**Share of In replaced by Al needed for a chosen formation energy in ScIn2N3 (Cc)**

This search uses PBE in VASP to find out at which share of In replaced by Al the formation energy of ScIn2N3 (Cc) comes to -1.455 eV/atom, within 0.050 eV/atom. Runs can be done only at 0, 25, 50, 75 and 100 %, and at no other settings.

First up is 50 %, giving -0.945 eV/atom.

That is above the target, and a single run does not show which way to move, so a second run is made at 0 %. It gives -0.483 eV/atom.

Wrong direction. The next run goes to the other side, to 100 %, and gives -1.456 eV/atom.

That falls within tolerance, which finishes the search in three runs.

Interpolated between the runs, the precise target of -1.455 eV/atom corresponds to about 99.9 %.

The table that follows gathers the runs described above, listed in the order they were made.

| share replaced (%) | formation energy (eV/atom) |
|---|---|
| 50 | -0.945 |
| 0 | -0.483 |
| 100 | -1.456 |